Finding the biaxial strain in the (100) plane that gives BaSrHf2O6 (P4/mmm) a set in-plane stress

VASP calculations with PBEsol guide the search. The target is an in-plane stress of 3.8 GPa for BaSrHf2O6 (P4/mmm), within 0.8 GPa. We vary the biaxial strain in the (100) plane. Only a fixed set of settings is available: -2, -1, +1 and +2 %.

Run one uses -1 % and yields -4.3 GPa. Our current result is too low. Because more stretching needs more tensile stress, we choose +2 % next. That run gives 7.2 GPa. A straight line through the last two runs reaches the target at about +1.1 %. The nearest available setting is +1 %. It gives 3.8 GPa. The result is within the tolerance, so no further run is needed.

Read the table from top to bottom to follow the runs as they happened.

| strain (%) | in-plane stress (GPa) |
|---|---|
| -1 | -4.3 |
| 2 | 7.2 |
| 1 | 3.8 |